Among 11 crystals of space group P4/mmm that contain palladium, we look for one with a density of 11.02 g/cm³, within 0.40 g/cm³. The density is calculated with LDA in SIESTA for one candidate after another.

Before any calculation, we already know the mean atomic mass of each candidate, as listed below.

| candidate | mean atomic mass (u) |
|---|---|
| AuPd | 151.7 |
| VPd | 78.7 |
| NiPd2Sn | 97.6 |
| PdPt | 150.8 |
| InAuPd2 | 131.2 |
| Sr2CdPdO4 | 57.3 |
| Co2PdRuSi8 | 45.8 |
| CaPdO2 | 44.6 |
| ZnPd | 85.9 |
| Sr2HgPdO4 | 68.3 |
| Pd4SiGe | 87.7 |

Earlier results for crystals of space group P4/mmm that contain palladium show that those with a higher mean atomic mass mostly have a higher density. We use this to guide the choice. Our first candidate, PdPt, has a density of 17.36 g/cm³. Too high, then, and so the next candidate should have a lower mean atomic mass. We take Pd4SiGe (87.7 u) and find 9.50 g/cm³. By a straight-line estimate, we want a mean atomic mass of about 99.9 u. The remaining candidate closest to this is NiPd2Sn, at 97.6 u, and it gives 11.26 g/cm³. That is close enough to the target of 11.02 g/cm³, so this crystal is our answer.